## Candidates for a target minimum direct gap among crystals of three elements

Which of 10 crystals of three elements has a minimum direct gap of 2.460 eV within 0.100 eV? Candidates are calculated one at a time with PBE0@PBE in GPAW. The geometries used here come from an earlier relaxation with PBEsol.

The table below gives the mean atomic mass of every candidate, which is known beforehand.

```
candidate        mean atomic mass (u)
Ag4SO (P-43m)                      80
CdSnO3 (Pnma)                      56
Zr5SiN8 (I-4)                      43
YGaN2 (P-4m2)                      47
MgCdS2 (P-4m2)                     50
Na4HgP2 (R-3m)                     51
ZnCdTe2 (I-42d)                   108
HfSi2O6 (C222)                     37
SnCO4 (Cc)                         32
GaAlN2 (R-3m)                      31
```

For crystals of three elements, earlier results show that those with a higher mean atomic mass mostly have a smaller minimum direct gap. The next candidate is chosen on this basis.

CdSnO3 is calculated first. Its minimum direct gap is 3.169 eV. The last value is too high. Moving to a higher mean atomic mass, the next candidate is Ag4SO, with 80 u. It gives 2.639 eV. Since the value exceeds the target, ZnCdTe2 is chosen next for its higher mean atomic mass of 108 u. Result: 2.432 eV. This crystal satisfies the requirement, so no further candidates are checked. Total: three runs.